## Search for a target minimum direct gap among crystals that contain phosphorus

The aim is to find, among 15 crystals that contain phosphorus, one with a minimum direct gap of 5.0 eV within 0.2 eV. Candidates are calculated one after the other with PBEsol in GPAW. Each candidate's mean atomic mass is known beforehand and is given here.

```
candidate	mean atomic mass (u)
Na3PS4 (I-43m)	28.5
MgGeP2 (Pna2_1)	39.7
AlGeP (P3m1)	43.5
Ba4P2ClF (C2/m)	83.2
CuBiPCl (Pmn2_1)	84.7
MgPbAsP (I2_12_12_1)	84.4
Ga2AsP (Cm)	61.3
AlPO4 (P2_1)	20.3
TiCdP2 (R3m)	55.6
BaCd2AsP (P4mm)	93.6
TaNb2PO10 (P-4)	39.8
Mg2P2O7 (C2/m)	20.2
NaPdPSe4 (I4/mcm)	68.0
Al5AsP4 (Imm2)	33.4
ZnP2O6 (Cc)	24.8
```

Since earlier results for crystals that contain phosphorus mostly pair a higher mean atomic mass with a smaller minimum direct gap, the candidates are chosen accordingly. A first calculation for AlPO4 gives 5.6 eV. This lies above the target. With its higher mean atomic mass of 28.5 u, Na3PS4 is calculated next and gives 2.1 eV. Below the target, the search moves to a lower mean atomic mass and takes ZnP2O6 (24.8 u). This gives 4.9 eV. This crystal meets the target of 5.0 eV within the tolerance, and the search stops.